This search fixes the biaxial strain in the (0001) plane for which GaBPN (P3m1) reaches a mean nearest-neighbour distance of 1.783 Å, give or take 0.001 Å. Calculations: PBEsol, VASP 6.6.1. The only settings we can calculate are 0, +1.2, +2.4 and +3.6 %.

Starting point 0 %. Result: 1.773 Å. So far the value is too low, and stretching a crystal usually moves its atoms apart. This points to +2.4 % as the next setting. It gives 1.792 Å. From the last two runs a straight line gives roughly +1.3 %. We take +1.2 % as the nearest setting. Result: 1.783 Å. This meets the target of 1.783 Å, so no further runs are needed.